Among 10 crystals that contain sodium we look for a crystal whose formation energy is -1.89 eV/atom to within 0.10 eV/atom. Each candidate is calculated separately with PBE, using the unnamed code.

Earlier calculations give the following values of volume per atom for the candidates.

```
candidate	volume per atom (Å³)
NaCa2Nb3O10 (P4/mmm)	14.4
Na6ZnAl2 (C2/m)	28.1
NaSr2LaTi4O12 (P-42m)	12.0
Na2CdPb (F-43m)	26.4
NaReO4 (I4_1/a)	15.0
Na3WMo2O6 (C2/m)	10.7
NaPt4Sb2 (R-3m)	20.4
NaHClF (R3m)	19.1
NaGaInCuO4 (P3m1)	13.6
NaLiMgMn3O8 (R3m)	10.8
```

Earlier results for crystals that contain sodium show that those with a larger volume per atom mostly have a higher formation energy. This guides the choice of candidates.

1. The search begins with NaSr2LaTi4O12, and the result is -3.08 eV/atom.
2. Since the value falls short of the target, we turn to a crystal with a larger volume per atom, NaHClF (19.1 Å³). Its result is -1.71 eV/atom.
3. The last value is too high. Choosing a smaller volume per atom leads to NaReO4, with a volume per atom of 15.0 Å³, which gives -1.86 eV/atom.

The search ends here after three runs: this crystal meets the target.